The aim is to find, among 13 crystals that contain cadmium, a crystal whose elastic constant C12 comes to 32.70 GPa within 3.00 GPa. The elastic constant C12 of one candidate at a time is calculated with LDA in CP2K 2026.2. For each candidate, the volume per atom is already available from earlier calculations and is collected in the table that follows.

| candidate | volume per atom (Å³) |
|---|---|
| CdO (zinc blende) | 15.850 |
| CdTe (R3m) | 33.567 |
| Zn2CdTe3 (P3m1) | 29.335 |
| Ga2CdS4 (spinel) | 19.535 |
| CdO (rock salt) | 12.720 |
| Cd2Ge (antifluorite) | 22.108 |
| CdSnO2 (I4mm) | 17.466 |
| Zn3CdO4 (P-4m2) | 12.456 |
| Zn2CdSeS2 (I-4m2) | 21.535 |
| Cd2HgSeS2 (P3m1) | 25.534 |
| CaCd (CsCl type) | 25.775 |
| RbCdBr3 (cubic perovskite) | 31.523 |
| CdHgTeS (P3m1) | 29.000 |

Among crystals that contain cadmium, earlier results indicate that a larger volume per atom mostly goes with a lower elastic constant C12, so the search was steered by the volume per atom of each candidate.

For Cd2HgSeS2, the first crystal tried, the result is 50.84 GPa. The result is too high. A crystal with a larger volume per atom is chosen next, namely Zn2CdTe3, with 29.335 Å³, and the calculation gives 35.43 GPa. With 35.43 GPa, Zn2CdTe3 meets the target of 32.70 GPa after two runs.